We search 8 crystals that contain cadmium for an effective electron mass of 0.34 mₑ, within 0.02 mₑ, running PBEsol in VASP 6.6.1 for one candidate at a time. The crystal structures had been relaxed with PBE before these calculations. Earlier calculations give the following values of band gap for the candidates:

```
candidate             band gap (eV)
Mg2ZnCd3Se5S (P3m1)           0.796
K6CdCl8 (Fm-3m)               4.023
TiCd2O4 (Pbam)                1.351
MgZnCdTe3 (P3m1)              0.885
MgZn3CdTe5 (R3m)              0.750
ZnCdGe2O6 (R3)                1.622
Mg2Zn2Cd2Se5S (P3m1)          0.911
Li2CdSiTe4 (I-4)              1.621
```

For crystals that contain cadmium, earlier results show that the effective electron mass is mostly larger where the band gap is larger. We let this guide the search.

The calculation for MgZnCdTe3, our first candidate, gives an effective electron mass of 0.09 mₑ.

The result is below the target, which points to a crystal with a larger band gap. For Li2CdSiTe4, with a band gap of 1.621 eV, the value obtained is 0.59 mₑ.

The linear estimate from the last two results points to a band gap near 1.253 eV. The nearest remaining crystal is TiCd2O4 (1.351 eV), which gives 0.26 mₑ.

The search comes up empty this time. Every result so far, together with the rule we followed, points to a band gap between 1.351 eV and 1.621 eV for the wanted crystal. Yet no untried candidate has a value in that window. TiCd2O4 came closest, with 0.26 mₑ.